**A target band gap among crystals that contain gallium**

The question: which of 12 crystals that contain gallium has a band gap of 4.775 eV, within 0.100 eV? We calculate the band gap with LDA in SIESTA, one candidate at a time. The structures used here had already been relaxed with PBEsol.

Each candidate's mean atomic mass is known in advance, and the table lists it.

```
candidate      structure  mean atomic mass (u)
Ba2LiGaO4         P4/mmm                    52
Al2GaIn2As2P3         Pm                    60
TaGaAs                C2                   109
Al3Ga3In2N8           Pm                    39
LiGaS2               R3m                    35
GaCu4AsO8          I-4m2                    38
Li2AlGaO4           C2/m                    22
GaMo4S8            F-43m                    55
Sc3GaN4             R-3m                    33
Sc2Al2GaN5          Imm2                    28
Ga2O3               C2/m                    37
GaAuO2              R-3m                    75
```

Among crystals that contain gallium, a higher mean atomic mass mostly goes with a smaller band gap, according to earlier results. That helps us pick the next candidate. First up is GaCu4AsO8, with a band gap of 0.000 eV. The value is too low. Going to a lower mean atomic mass, the next candidate is Li2AlGaO4 at 22 u, giving 4.773 eV. That does it: Li2AlGaO4 gives 4.773 eV, within tolerance, after two runs.